# Pressure needed for a chosen lattice parameter b in Ta2NbVO10 (Amm2)

This search finds the pressure for which the lattice parameter b of Ta2NbVO10 (Amm2) equals 6.7242 Å within 0.0200 Å. Calculations: MACE-MPA-0, MACE. The search is limited to 0, 5, 10, 15 and 20 GPa. Runs at other settings are not possible.

A first calculation at 0 GPa returns 7.1495 Å. So far the result is too high. We know that pressure usually shortens the lattice parameters. This points to 5 GPa, which gives 7.0078 Å. A straight line through the last two runs reaches the target near 15.0 GPa. The closest available setting is 15 GPa, which gives 6.7935 Å. From the last two runs, a straight line hits the target at roughly 18.2 GPa. At 20 GPa, the closest setting, the result is 6.7122 Å. The value is close enough. The search ends after four runs.

Below is the full list of runs, in the order they were made.

```
pressure (GPa)   b (Å)
0               7.1495
5               7.0078
15              6.7935
20              6.7122
```